We search 10 films that contain lanthanum for an ionisation energy of 6.83 eV, within 0.10 eV, with one PBEsol calculation in VASP per candidate. From earlier calculations, the candidates have the following band gaps.

| candidate | crystal structure | film | band gap (eV) |
|---|---|---|---|
| LaCuSO(100) | P4/nmm | 3.9 Å | 1.3 |
| La2BiN(100) | P4/nmm | 9.5 Å | 0.5 |
| LaCl3(0001) | P6_3/m | 8.6 Å | 3.9 |
| La2YCu3O6(110) | C2/m | 3.6 Å | 1.8 |
| La2SeO2(11-20) | P-3m1 | 8.1 Å | 2.2 |
| LaSbTe(101) | P4/nmm | 7.9 Å | 0.2 |
| La3Ga3S2O7(100) | – | 8 Å, S at the surface | 1.8 |
| LaGaO3(11-20) | R-3c | 8.3 Å | 2.7 |
| LaVN2F2(110) | Imma | 10.7 Å | 1.5 |
| LaAlH6(11-20) | R-3m | 9.7 Å | 2.0 |

Since earlier results for films that contain lanthanum show that a larger band gap mostly goes with a higher ionisation energy, the choice follows this trend.

For the first candidate, LaAlH6(11-20), the ionisation energy is 5.21 eV. A larger band gap should raise the result, so LaCl3(0001) (3.9 eV) is calculated next, giving 7.05 eV. Too high. The next candidate has a smaller band gap: LaGaO3(11-20), at 2.7 eV, gives 6.24 eV. The search stopped without a match. A band gap between 2.7 eV and 3.9 eV would be expected from the results and the guiding rule, but no candidate left to try falls in that range. The value closest to it was 7.05 eV, obtained for LaCl3(0001).